Calculations with r2SCAN in VASP 6.6.1 are used to find at which biaxial strain in the (010) plane the density of ZnCdSn4O10 (Amm2) comes to 6.110 g/cm³, within 0.010 g/cm³. Runs could be performed at -2, -1, 0, +1 and +2 % and at no other settings.

To begin with, a run at 0 % gives 6.172 g/cm³. The value so far was too high. Since stretching a crystal usually lowers its density, the next run moved to +2 %, which gave 6.050 g/cm³.

Drawing a straight line through the last two results puts the target near +1.0 %, so the next run is at +1 %, the closest setting available. It gives 6.110 g/cm³. That result is within the tolerance, and no further runs were needed.